We want to find, among 12 crystals that contain iron, a crystal whose maximum atomic spin moment is 4.18 μB, allowing 0.09 μB. The maximum atomic spin moment is calculated for one candidate after another with LDA in CP2K. For each candidate the mean nearest-neighbour distance is known from earlier calculations, and the values are as follows.

```
candidate,structure,mean nearest-neighbour distance (Å)
NaLa2FeO6,R-3,1.9699
FeTe,P4/nmm,2.5426
Fe4Te3S,Amm2,2.3704
MnFe3N,Pm-3m,2.0131
FeCo,Cmmm,2.3916
Mn5FeGe2,Amm2,2.4470
AlFeO3,R3c,1.8749
FeTe2,CdI2 type,2.5541
Fe5Co2Ni3,P2/m,2.4511
FeSb,NiAs type,2.5258
Fe2CoSn3,Cmmm,2.5525
FeO,zinc blende,1.9409
```

In earlier results for crystals that contain iron, the mean nearest-neighbour distance and the maximum atomic spin moment mostly move in opposite directions: a larger mean nearest-neighbour distance tends to come with a smaller maximum atomic spin moment. This informs which candidate we take.

For MnFe3N, the first candidate, the maximum atomic spin moment is 3.72 μB.

The result falls short of the target. Next comes AlFeO3, with a smaller mean nearest-neighbour distance of 1.8749 Å, and it gives 4.14 μB.

This crystal satisfies the requirement, and we can stop after two runs.